Locating a desired electron affinity among single layers

Among 10 single layers, one with an electron affinity of 4.06 eV, within 0.10 eV, was searched for by calculating candidates one by one with optB86b-vdW in VASP. Prior to these calculations, all structures were relaxed with PBE+D3(BJ).

Values of the band gap from earlier calculations are available for all candidates and are collected in the table below.

| candidate | band gap (eV) |
|---|---|
| HfS2 | 1.196 |
| BiI3 | 2.532 |
| ZrSe3 | 0.260 |
| CaH2O2 | 3.398 |
| BiSbTeSe2 | 0.909 |
| PtSnS4 | 1.195 |
| MgH2O2 | 2.956 |
| Sb2Te3 | 0.779 |
| HfSe2 | 0.865 |
| MoS2 | 1.790 |

Earlier results for single layers show that those with a larger band gap mostly have a smaller electron affinity, and this trend guided the choice of candidates.

We began with MoS2, whose electron affinity comes out as 4.29 eV.

With the value above the target, we turned to BiI3, whose band gap is larger at 2.532 eV, giving 4.05 eV.

The search among crystals stopped here, with the sought crystal identified after two runs.